Which biaxial strain in the (001) plane gives HfSiSnO6 (P2) the wanted volume per atom

The target was a volume per atom of 20.065 Å³ for HfSiSnO6 (P2), within 0.030 Å³, reached by varying the biaxial strain in the (001) plane. The calculations used PBEsol in SIESTA. Runs were possible only at -2, -1, 0, +1 and +2 %.

A first calculation at 0 % returned 19.890 Å³.

The last value came out too low. As stretching a crystal usually gives it more volume, the appropriate side was clear, and +2 % produced 20.210 Å³.

From a straight line through the last two points, the target lay at about +1.1 %. A run at the nearest available setting, +1 %, returned 20.051 Å³.

The result fell inside the tolerance, so no further runs were made. The search took three runs.